Finding the number of layers at which MoS2 (P6_3/mmc) reaches a chosen electron affinity

To see at which number of layers MoS2 (P6_3/mmc) attains an electron affinity of 4.38 eV, within 0.01 eV, we run a sequence of calculations with rev-vdW-DF2 in CP2K. It is worth stating the constraint explicitly: the only settings available for runs are 1, 2, 3 and 4 layers.

A first run at 2 layers yields 4.26 eV.

That is too low, and from one run we cannot tell which way to go. So we try 1 layer as well, which gives 4.24 eV.

Since the change went the wrong way, the next run goes to the other side, at 4 layers, and yields 4.38 eV.

That meets the tolerance, and we can stop after three runs.